# Finding a target transverse speed of sound among crystals that contain manganese

My aim was to find a crystal among 12 crystals that contain manganese with a transverse speed of sound of 3.5 km/s, allowing a deviation of 0.1 km/s. Each candidate was calculated separately with PET-OMat-S in UPET 0.3.1.

The table below lists the mean atomic mass of each candidate, which was already known.

```
candidate   structure  mean atomic mass (u)
Mn2Cu2AsP        P4mm                 57.14
MnCo2Si       Heusler                 50.22
La2MnFeO6       Fm-3m                 48.46
Mn2Fe5Co3      P4/mmm                 56.59
Mn2Co5Pt       P4/mmm                 74.95
Mn2Fe9Co        P-6m2                 55.95
MnCoNi4Pt2       Pmm2                 92.35
Mn2Al          I4/mmm                 45.62
V3Mn3Sn2        P-6m2                 69.38
MnNi6Pd        P4/mmm                 64.19
Mn3ZnTe4        P-43m                 92.57
Mn2Fe2CoNi       P4mm                 56.53
```

My choice was guided by a trend in earlier results for crystals that contain manganese: those with a higher mean atomic mass mostly have a lower transverse speed of sound.

The search started with Mn3ZnTe4, whose transverse speed of sound turned out to be 1.7 km/s.

The value was too low. I therefore picked MnCo2Si, with a lower mean atomic mass of 50.22 u, and got 3.6 km/s.

I took this crystal as the answer, having made two runs.